Among 10 crystals that contain titanium, we look for a density of 4.47 g/cm³, within 0.30 g/cm³. Calculations with PBE in the unnamed code test the candidates one after another.

We already have the mean atomic mass for all candidates:

```
candidate  structure  mean atomic mass (u)
TiTa2         P6/mmm                   137
Ti2B          I4/mcm                    36
TiAs       CsCl type                    61
TiO           P4/mmm                    32
SrTiO         P4/mmm                    50
TiBe3AlB4     P6/mmm                    16
Zr3TiN4       P4/mmm                    47
TiSi            Amm2                    38
Ti5MoSi       P4/mmm                    52
Ti2Pt3         Pm-3m                   136
```

For crystals that contain titanium, earlier results help. When the mean atomic mass is higher, the density is mostly higher as well. The choice follows this trend. For TiTa2, the first candidate, the calculation gives 11.89 g/cm³. The value is above the target. Next is Zr3TiN4, with a lower mean atomic mass of 47 u. It gives 6.76 g/cm³. That is too high. So a crystal with a lower mean atomic mass comes next: TiBe3AlB4, whose mean atomic mass is 16 u. It gives 1.74 g/cm³. Draw a straight line through the last two results. It reaches the target near a mean atomic mass of 33 u. The closest remaining candidate is TiO (32 u), which gives 3.17 g/cm³. This falls short. A higher mean atomic mass should help, so TiSi is tried. Its mean atomic mass is 38 u, its result 4.29 g/cm³. The result matches 4.47 g/cm³ within the tolerance. The search among the crystals stops here.